Screening crystals of space group P4mm that contain oxygen for a target formation energy

This search goes through 11 crystals of space group P4mm that contain oxygen to find one with a formation energy of −3.0324 eV/atom within 0.0700 eV/atom. The calculations use MACE-MPA-0 in MACE 0.3.16, one crystal at a time. The table below gives the volume per atom of the candidates, as obtained in earlier calculations.

| candidate | volume per atom (Å³) |
|---|---|
| Th2PIO2 | 21.887 |
| BaSrTi2O6 | 12.840 |
| YCd4SbSO3 | 20.045 |
| K3TaNb2O9 | 13.492 |
| Th2SbIO2 | 21.653 |
| SnPbO3 | 14.284 |
| CeCu2BiSe2O2 | 17.763 |
| Sr2NbPbO6 | 16.194 |
| MgZrO3 | 14.938 |
| SrZrTiPbO6 | 13.865 |
| ZrSnO3 | 15.208 |

Among crystals of space group P4mm that contain oxygen, a larger volume per atom has mostly gone together with a higher formation energy in earlier results. The search uses this as a guide.

1. The first candidate is Sr2NbPbO6, and its formation energy comes out as −2.4334 eV/atom.
2. Since the value is too high, the next candidate is K3TaNb2O9, with a smaller volume per atom of 13.492 Å³. Its result is −2.6707 eV/atom.
3. To bring the value down, we go to a smaller volume per atom. The candidate BaSrTi2O6, at 12.840 Å³, gives −3.2572 eV/atom.

The search was stopped after three runs. Its rule, together with the values obtained, points to a volume per atom somewhere between 12.840 Å³ and 13.492 Å³, and no untried candidate lies there. The closest result was the one for BaSrTi2O6, which gave −3.2572 eV/atom.